The biaxial strain in the (001) plane that gives Li2O (antifluorite) a chosen band gap

This search looks for the biaxial strain in the (001) plane that brings the band gap of Li2O (antifluorite) to 4.8 eV. A deviation of up to 0.1 eV is accepted. All runs use PBE in CP2K. The set of possible settings was limited to 0, +1.2, +2.4 and +3.6 %.

We begin at +1.2 %. The result is 5.0 eV. The result is above the target. With only one point, the direction is unknown. A run at 0 % gives 5.1 eV. By a linear estimate, the target lies at roughly +3.6 %. The run is made at +3.6 %, the nearest available setting. It returns 4.6 eV. The last two runs suggest, on a straight line, a setting of about +2.2 %. The closest available choice is +2.4 %, which gives 4.8 eV. The tolerance is met, and the search stops after four runs.

The table below lists all runs described above, in the order in which they were made.

```
strain (%)  band gap (eV)
1.2                   5.0
0                     5.1
3.6                   4.6
2.4                   4.8
```